A search over crystals of space group Cmmm for a set density

The task is to find, among 13 crystals of space group Cmmm, a crystal whose density is 15.7 g/cm³. A deviation of 0.5 g/cm³ is allowed. The calculations use MACE-MPA-0 in MACE, one crystal after another.

The mean atomic mass is known in advance for each crystal. Here are the values.

```
candidate    mean atomic mass (u)
NaSrTa2O6                      57
La2AlGa3Ni2                    79
CoCu2Ag                        73
HfNb3S4O4                      54
LaCoNi4                        72
TiVO4                          27
BaCu3O4                        49
Mn3Co2NiSi6                    42
HfTiSe4                        90
Hf3SnO8                        65
NbReW                         154
ScPO4                          23
IrW                           188
```

Earlier results for crystals of space group Cmmm show that those with a higher mean atomic mass mostly have a higher density. We use this to choose the next candidate.

First we calculate IrW. This gives 20.4 g/cm³. We are too high. A crystal with a lower mean atomic mass should help. NbReW has 154 u and gives 15.7 g/cm³. This matches the target of 15.7 g/cm³, so this crystal is the answer.